**Finding a crystal with a chosen shear modulus among crystals that contain platinum**

Among 10 crystals that contain platinum, we look for one whose shear modulus comes to 50 GPa, allowing 1 GPa either way. We calculate the shear modulus with SevenNet-0 in SevenNet, one crystal at a time. Here are the candidates together with their formation energies, taken from earlier calculations.

| candidate | structure | formation energy (eV/atom) |
|---|---|---|
| CoPtSi | half-Heusler | -0.494 |
| Al6CuPt2 | I4/mmm | -0.700 |
| Fe3Pt | Cu3Au type | -0.148 |
| MnCo2Pt5 | Cmmm | -0.120 |
| Al4AgPtRu2 | R-3m | -0.616 |
| Fe2CoNi2Pt3 | Cmmm | -0.110 |
| Ni2Pt12Ru | I4/m | -0.001 |
| PdPtTeSe | Pmm2 | -0.313 |
| CoPtIr2Si4 | Pm | -0.691 |
| Fe2Ni2Pt3Rh | Cmmm | -0.141 |

Earlier results for crystals that contain platinum show that those with a higher formation energy mostly have a higher shear modulus as well. We can use this to guide our choice among the candidates. The first candidate is Fe2CoNi2Pt3. Its shear modulus comes out as 59 GPa. To bring the value down, a crystal with a lower formation energy is needed. Fe3Pt, with a formation energy of -0.148 eV/atom, gives 29 GPa. Too low. So the next pick has a higher formation energy. MnCo2Pt5, with -0.120 eV/atom, gives 49 GPa. This matches the target of 50 GPa, so this crystal is the one we were looking for. The search took three runs.